Which of 13 crystals that contain cobalt has a mean nearest-neighbour distance of 2.451 Å, within 0.030 Å? The mean nearest-neighbour distance is calculated with r2SCAN in the unnamed code, one candidate at a time.

Known mean atomic mass of the candidates:

```
candidate,mean atomic mass (u)
CoNiSn2 (Pmma),89
CoB (CsCl type),35
Co3Mo3Si2Sn2 (Pm),76
Co2C (Pnnm),43
MnFeCoNi (P4mm),57
CoNi3Si4 (Pm),43
ZrTiCo2P2 (P-4m2),53
Co4SiGe (P-6m2),56
Co9Mo (P-6m2),63
TiCoF6 (Fm-3m),28
FeCoPd2 (F-43m),82
LiCo2Si (Heusler),38
CoSi (CsCl type),44
```

The choice is guided by earlier results for crystals that contain cobalt: a higher mean atomic mass usually comes with a larger mean nearest-neighbour distance.

1. LiCo2Si is calculated first and gives 2.342 Å.
2. The result lies below the target, so CoSi is tried next, as its mean atomic mass is higher (44 u). It gives 2.393 Å.
3. Drawing a straight line through the two most recent results points to a mean atomic mass of roughly 51 u. Among the candidates left, ZrTiCo2P2 lies closest, at 53 u, and its calculation returned 2.391 Å.
4. The rule of thumb fails for ZrTiCo2P2, whose result lies further from the target. The mean atomic mass is not the only factor. Since the value is too low, MnFeCoNi is tried next for its higher mean atomic mass of 57 u. It gives 2.469 Å.

This meets the target within the tolerance, so the search ends here with this crystal.